ZrHfCl8 (P2): adjusting biaxial strain in the (100) plane to obtain a required volume per atom

This brief records a search for the biaxial strain in the (100) plane that brings the volume per atom of ZrHfCl8 (P2) to 26.9 Å³, to within 0.1 Å³, using PBE+D3(BJ) as implemented in GPAW. Calculations are available only at the following settings: -1, 0, +1 and +2 %.

The first run, at 0 %, gives 27.3 Å³.

At this stage the result is too high. It is known that stretching a crystal usually gives it more volume. The search therefore moves to −1 %, where the value is 26.9 Å³.

With this result inside the tolerance, the search stops.